For Na2CaSnO4 (C2/m), the biaxial strain in the (010) plane is to be found at which the minimum direct gap equals 2.052 eV to within 0.010 eV. The question is answered by calculations with PBEsol, using VASP. No settings other than -1.6, -0.8, 0, +0.8 and +1.6 % were considered in the calculations.

The value obtained in the first run, at -0.8 %, is 2.122 eV. This is too high, and the direction cannot be told from one run, so a second run is made at +0.8 %, giving 1.993 eV. A straight line through the last two runs reaches the target at about +0.07 %. The nearest available setting is 0 %, which gives 2.058 eV. This value lies within the tolerance, so the search was concluded after three runs.